**Finding the strain along [001] under uniaxial stress that sets the band gap of GeSnO4 (Cmmm)**

Calculations with LDA in ABINIT are used to locate the strain along [001] under uniaxial stress at which the band gap of GeSnO4 (Cmmm) equals 1.02 eV to within 0.02 eV. All calculations used structures relaxed beforehand with PBEsol. Runs are available only at -3, -1.5, 0, +1.5 and +3 %.

We begin at 0 % and obtain 0.92 eV. Since the result lies below the target and the direction of change is not yet known, a second run follows at +1.5 %: 0.82 eV.

A straight line through the last two runs reaches the target at about -1.5 %. The nearest available setting, -1.5 %, gives 1.03 eV. This is within the tolerance, and the search ends.